### Searching films that contain aluminium for a given ionisation energy

We want to find, among 10 films that contain aluminium, a crystal with an ionisation energy of 5.27 eV, allowing 0.05 eV either way. The ionisation energy is calculated one candidate after another with r2SCAN+D3(BJ) in the unnamed plane-wave code.

From earlier calculations we have the band gap for each candidate. These values are shown below.

| candidate | crystal structure | film | band gap (eV) |
|---|---|---|---|
| ZnAlInO4(11-20) | R3m | 4.9 Å | 1.775 |
| ScAl2InN4(11-20) | P3m1 | 8.3 Å | 1.725 |
| Y2ScAlO6(11-20) | P-6m2 | 3.5 Å | 4.108 |
| AlGaInAs3(010) | Imm2 | 8.3 Å | 1.289 |
| ScAlO3(11-20) | R3c | 5.1 Å | 4.166 |
| GaAlN2(100) | P-4m2 | 4.7 Å | 1.770 |
| Al2InAsN2(11-20) | P3m1 | 5.2 Å | 0.432 |
| AlGa2N3(110) | – | 10 Å, Al at the surface | 2.228 |
| AlCuO2(10-10) | P6_3/mmc | 4.9 Å | 1.746 |
| Al2GaAsP2(010) | Imm2 | 9.8 Å | 1.165 |

Earlier results for films that contain aluminium show that those with a larger band gap mostly have a higher ionisation energy, and we use this to guide the choice among the candidates. For GaAlN2(100), our first candidate, the result is 5.50 eV. Since the result is too high, we choose AlGaInAs3(010), whose band gap of 1.289 eV is smaller. The calculation gives 5.24 eV. This crystal is therefore the one we were looking for.